Which of 10 crystals that contain silicon has a band gap of 0.80 eV, within 0.10 eV? To answer this, the band gap was calculated for one candidate at a time with MS2 in GPAW. Earlier calculations provide the mean nearest-neighbour distance of each candidate, as given in the table below.

| candidate | structure | mean nearest-neighbour distance (Å) |
|---|---|---|
| SiGe | Pmna | 2.38 |
| Ag2SiF6 | Fm-3m | 1.94 |
| SiGe | P-6m2 | 2.38 |
| SiSn | wurtzite | 2.60 |
| W2Si | P-31m | 2.43 |
| TiSiO4 | F-43m | 1.66 |
| SiC | rock salt | 2.02 |
| Nb2SiS | P6_3/mmc | 2.53 |
| SiGe | NiAs type | 2.60 |
| Mo3Si | Fm-3m | 2.67 |

For crystals that contain silicon, earlier results indicate that the band gap is mostly smaller where the mean nearest-neighbour distance is larger. This relation was used to choose candidates. The search opens with Mo3Si, whose band gap comes out at 0.00 eV. Below target. Next is Nb2SiS, chosen for its smaller mean nearest-neighbour distance (2.53 Å), with the result 0.00 eV. Since the value is below the target, the next choice is SiGe (Pmna), whose mean nearest-neighbour distance is smaller at 2.38 Å. The result is 0.75 eV. The search thus ends with this crystal, which meets the target within the tolerance.